Our task is to find the biaxial strain in the (0001) plane at which WSe2 (P6_3/mmc) has a strain normal to the plane of 0.45 %, within 0.05 %. Calculations with GFN1-xTB, run in tblite 0.8.0, will answer it. The choice is restricted to -1.6, -0.8, +0.8 and +1.6 %, since these are the only settings at which a run can be made.

The first run, at +1.6 %, gives −0.47 %. So far the value is too low. Physics gives a clear hint here: a crystal that is stretched in a plane usually gets thinner across it. Following that hint, we move to −0.8 % and obtain 0.21 %. By a straight-line estimate from the two latest runs, we need about −1.65 %. The closest setting is −1.6 %, which gives 0.45 %. The search is finished, since this value is close enough to 0.45 %. It took three runs.